**Matching a required volume per atom within a set of crystals that contain silicon**

The aim is to find, among 12 crystals that contain silicon, one with a volume per atom of 13.66 Å³ to within 0.40 Å³. I compute the volume per atom for one candidate at a time using MS2 in VASP 6.6.1. For guidance, the table below gives the known mean atomic mass of each candidate.

| candidate | structure | mean atomic mass (u) |
|---|---|---|
| TiSi2 | Fddd | 34.68 |
| ZrWSi4 | F222 | 64.57 |
| HfWSi4 | F222 | 79.11 |
| Si3As4 | Fd-3m | 54.85 |
| Si3Ge3Sn4 | Imm2 | 77.70 |
| CoNiSiGe | P4mm | 54.59 |
| HfTiSi2O8 | I-4m2 | 34.21 |
| Si3Sn3N8 | Pm | 39.46 |
| SiC | zinc blende | 20.05 |
| CoNiSi | half-Heusler | 48.57 |
| TiWSi4 | F222 | 57.34 |
| CoNi3Si8 | Cmmm | 38.31 |

Since earlier results for crystals that contain silicon mostly pair a higher mean atomic mass with a larger volume per atom, I use the mean atomic mass to pick which candidate to try.

I start with CoNiSi, whose volume per atom comes out as 12.26 Å³. The result falls short of the target. I therefore choose CoNiSiGe, whose mean atomic mass is higher at 54.59 u, and obtain 11.58 Å³. Contrary to the rule of thumb, CoNiSiGe lies further from the target, which shows that the mean atomic mass alone does not decide the outcome. With the result below the target, I move to TiWSi4, whose mean atomic mass of 57.34 u is higher. The calculation gives 13.61 Å³. This crystal is the one sought, as its value is close enough to 13.66 Å³ to meet the tolerance.